The question here is what strain along [0001] under uniaxial stress brings the density of InSb (wurtzite) to 5.55 g/cm³, within 0.01 g/cm³. Runs with PET-MAD-S 1.6 in UPET 0.3.1 are used to find it. The data set contains runs for -2.4, -1.2, 0, +1.2 and +2.4 %, and for no other settings.

Starting at 0 %, the calculation gives 5.62 g/cm³. At this point the value is too high. The search continues on the side given by the fact that stretching a crystal usually lowers its density, which leads to +1.2 % and a result of 5.58 g/cm³.

From a straight line through the last two points, the target lies at about +2.1 %. The run at +2.4 %, which is closest to that, gives 5.54 g/cm³. That lies close enough to the target of 5.55 g/cm³, so no further runs are needed.